The question addressed here is at which biaxial strain in the (11-20) plane the density of InAs (wurtzite) comes to 5.57 g/cm³, allowing a deviation of 0.02 g/cm³. Calculations with LDA, run in VASP 6.6.1, are used to answer it. Runs can be carried out at -2.4, -1.2, 0, +1.2 and +2.4 % and at no other settings.

The search begins at 0 %, where the result is 5.73 g/cm³. The result up to here was too high. Given that stretching a crystal usually lowers its density, the appropriate next setting was +1.2 %, and it gave 5.65 g/cm³. A linear estimate from the last two runs places the target near +2.4 %, so the next run is made at the nearest available setting, +2.4 %. It yields 5.56 g/cm³. With this the search was complete, since the result is within the tolerance.